Search among crystals that contain carbon for a set effective electron mass

Using VASP with rVV10, candidates among 12 crystals that contain carbon are calculated one by one until one has an effective electron mass of 0.95 mₑ, within 0.10 mₑ. Earlier calculations give the minimum direct gap of each candidate:

```
candidate        structure  minimum direct gap (eV)
H3C4S2NO               P-1                    1.106
H21C20                 P-1                    1.630
HgH6C2              P2_1/c                    3.954
HgH14C14N2Cl2O         P-1                    1.976
SiH22C16Br6N2F2        P-1                    2.024
H7C11N              P2_1/c                    2.046
Te4H6C13               P-1                    1.199
PH2SeC8F3              P-1                    1.409
H4SeCN2           P2_12_12                    2.866
H9C12S2NO           P2_1/c                    2.493
H4SeCN2            P-42_1m                    3.253
Si2CO6                  C2                    6.061
```

Guide for the choice: in earlier results for crystals that contain carbon, a larger minimum direct gap mostly comes with a smaller effective electron mass.

Run 1 is HgH14C14N2Cl2O. Result: 2.70 mₑ.

Since the value is too high, a crystal with a larger minimum direct gap is chosen next. This is HgH6C2, with 3.954 eV, and it gives 0.88 mₑ.

This crystal fits the target, and the search ends after two runs.